We search for the biaxial strain in the (110) plane that brings the volume per atom of GaCo (CsCl type) to 12.345 Å³, allowing 0.020 Å³, using SevenNet-0 in SevenNet 0.13.0. The setting can take the values 0, +1, +2 and +3 %, and runs at intermediate settings are not possible.

Starting from 0 %, the calculation returns 11.966 Å³.
The current result is too low, and stretching a crystal usually gives it more volume. The search accordingly continues with +2 % and obtains 12.221 Å³.
A straight line through the last two runs reaches the target at about +3.0 %. The nearest available setting is +3 %, which gives 12.347 Å³.
That meets the target of 12.345 Å³ within the tolerance. The search ends after three runs.